The target is a volume per atom of 23.7 Å³ for HfSnSe2S2 (P3m1), within 0.1 Å³. The setting to vary is pressure. Each run uses PBE+D3(BJ) in VASP 6.6.1. The settings at which a calculation may be performed are restricted to 0, 1, 2 and 4 GPa.

The first result is 22.5 Å³. It comes from the run at 2 GPa.
So far the result was too low. It is known that pressure lowers the volume per atom. That pointed to 1 GPa as the next setting. The run gave 23.1 Å³.
A straight line through the last two runs reaches the target at about 0.0 GPa. The nearest available setting is 0 GPa. It gives 23.7 Å³.
This result is within the tolerance. In total the search used three runs.